## Al3Co (Cu3Au type): finding the strain along [111] under uniaxial stress for a given volume per atom

Question: at which strain along [111] under uniaxial stress does the volume per atom of Al3Co (Cu3Au type) reach 13.40 Å³, within 0.02 Å³? Calculations with PBEsol in GPAW answer it. The calculations can be done at -3, -1.5, 0, +1.5 and +3 % and at no other setting.

The search begins at 0 %, with a result of 13.37 Å³.

Because stretching a crystal usually gives it more volume and the current value is too low, the next setting to try is +3 %. This yields 13.56 Å³.

The target falls between the runs at 0 % and +3 %. Next: +1.5 %, with 13.46 Å³.

The search ends without a match. The target 13.40 Å³ falls between the results for 0 % and +1.5 %, two neighbouring settings. Neither lies within the tolerance. 0 % comes closest, at 13.37 Å³. Linear interpolation puts the target near +0.5 %.